# Locating a required electron affinity among films that contain carbon

The question is which of 10 films that contain carbon has an electron affinity of 5.87 eV, within 0.10 eV. The electron affinity is calculated for one candidate at a time with LDA in CP2K. The band gap of each candidate is known from earlier calculations and is listed below.

```
candidate       crystal structure                   film  band gap (eV)
Mg2C(111)            antifluorite                 12.5 Å           0.97
Si3Ge2C(11-20)               P3m1                  3.6 Å           0.60
GeSn2C(11-20)                 R3m                  5.9 Å           0.20
CdCN2(10-10)                 R-3m                  6.1 Å           0.55
RbC2N3(100)                     –  9 Å, N at the surface           4.34
SiC(10-10)              NiAs type                  4.9 Å           0.00
RbPC2N2(100)                    –  9 Å, P at the surface           2.88
SiGePbC(11-20)               P3m1                  3.8 Å           0.76
Si5SnC6(10-10)               P31m                  9.5 Å           1.72
Si2Ge2SnC(100)               Imm2                  3.6 Å           0.93
```

Earlier results for films that contain carbon show that those with a larger band gap mostly have a smaller electron affinity. This guides the choice of candidates.

The first candidate is RbPC2N2(100), with a calculated electron affinity of 2.38 eV. Since the value falls short of the target, the next candidate should have a smaller band gap. The calculation for SiC(10-10), whose band gap is 0.00 eV, gives 5.91 eV. The crystal thus meets the target of 5.87 eV, and the search concludes.